**A worked search: matching a target change in volume per atom among scandium-doped crystals that contain oxygen**

Our question: among 13 scandium-doped crystals that contain oxygen, which one has a change in volume per atom of -2.97 %, to within 0.20 %? Each candidate is calculated separately with MACE-MPA-0 in MACE 0.3.16.

The table below lists the distance to the site's neighbours of each candidate, taken from earlier calculations.

```
candidate	crystal structure	defect	mean distance to neighbours (Å)
AlFeBi2O6	R3	Sc-doped, cell of 40 atoms	2.12
Al3GaO6	R3	Sc-doped, cell of 40 atoms	2.08
ZrHfO4	I-4m2	Sc-doped, cell of 30 atoms	2.13
WO3	P6/mmm	Sc-doped, cell of 24 atoms	2.07
Ga3InO6	R3	Sc-doped, cell of 40 atoms	2.14
AlAgO2	R-3m	Sc-doped, cell of 28 atoms	2.10
LaYAl2O6	R32	Sc-doped, cell of 40 atoms	2.14
ZnO	wurtzite	Sc-doped, cell of 36 atoms	2.00
YAlO3	Imma	Sc-doped, cell of 40 atoms	2.18
MgTiB2O6	R-3	Sc-doped, cell of 40 atoms	2.12
CaWO4	I4_1/a	Sc-doped, cell of 48 atoms	2.29
KSrNbPO6	F-43m	Sc-doped, cell of 40 atoms	2.15
MgO2	Pa-3	Sc-doped, cell of 48 atoms	2.13
```

When we look at earlier results for scandium-doped crystals that contain oxygen, a larger distance to the site's neighbours tends to go with a smaller change in volume per atom. That gives us a sensible way to choose.

Starting with Sc-doped WO3, we get a change in volume per atom of 3.76 %.

Too high. The next candidate should have a larger distance to the site's neighbours, so we take Sc-doped CaWO4, at 2.29 Å, and get -2.93 %.

This lies within the tolerance, so the search ends with this crystal.